**A screen of crystals that contain selenium for a desired band gap**

The aim is to identify, among 11 crystals that contain selenium, one with a band gap of 1.87 eV within 0.09 eV, and to this end the candidates are calculated one at a time with HSE06 in the unnamed code. The calculations start from crystal structures that had already been relaxed with r2SCAN.

The table below lists the candidates together with their mean atomic mass, which is already known.

| candidate | mean atomic mass (u) |
|---|---|
| HgPbTeSe (Pmm2) | 153.6 |
| ZnCu2SiSe4 (I-4) | 67.1 |
| Zn4TeSe2S (Pmm2) | 72.4 |
| Cd5TeSe3S (Imm2) | 95.9 |
| LiGaSeS (I2_12_12_1) | 46.9 |
| Mg4TeSe3 (Pm-3m) | 57.7 |
| SnSeS (I2_12_12_1) | 76.6 |
| Zn3TeSeS (Imm2) | 72.5 |
| Cd2Hg2Te3Se (P3m1) | 136.0 |
| MgSe (rock salt) | 51.6 |
| AlAgTeSe (I2_12_12_1) | 85.4 |

Among crystals that contain selenium, a higher mean atomic mass has mostly gone together with a smaller band gap in earlier results, which provides a guide for the search.

1. The first candidate is Mg4TeSe3, and its band gap is calculated to be 2.00 eV.
2. With the value too high, the next choice is ZnCu2SiSe4, which has a higher mean atomic mass of 67.1 u and gives 1.93 eV.

It follows that this is the crystal being looked for, found after two runs.